To identify a crystal with a volume per atom of 22.5 Å³ (tolerance 0.8 Å³) among 13 crystals that contain tin, r2SCAN calculations were run in VASP 6.6.1 for one candidate at a time.

Known values of the mean atomic mass for all candidates were as follows.

| candidate | mean atomic mass (u) |
|---|---|
| Cu2AgSn (Heusler) | 88.42 |
| Mn2AlGaSn2 (P4mm) | 74.00 |
| MgSnPbS3 (P3m1) | 74.40 |
| ZnSnPbSe4 (I-4) | 101.02 |
| Hf2SnPb3O9 (Cm) | 82.75 |
| RbKSnI6 (Pc) | 111.63 |
| Zr3SnPb2O9 (P-3m1) | 63.38 |
| GeSn4C3 (Amm2) | 72.94 |
| ZnSnP2 (I-42d) | 61.51 |
| LiNi2Sn (Heusler) | 60.76 |
| Ni20Sn3B6 (Fm-3m) | 54.99 |
| Zn2CdSnO4 (P3m1) | 53.23 |
| Sr2TiSnO6 (Fm-3m) | 43.78 |

Earlier results for crystals that contain tin had shown a tendency for those with a higher mean atomic mass to have a larger volume per atom as well, and the search made use of this. The search began with RbKSnI6, which gave 43.7 Å³. The result was too high, so a crystal with a lower mean atomic mass was chosen next: Zr3SnPb2O9, with a mean atomic mass of 63.38 u. It gave 14.5 Å³. Fitting a straight line to the last two points gave a mean atomic mass of roughly 76.60 u for the target. The candidate nearest to this, MgSnPbS3 (74.40 u), gave 23.0 Å³. This crystal was therefore the one sought, and the search ended.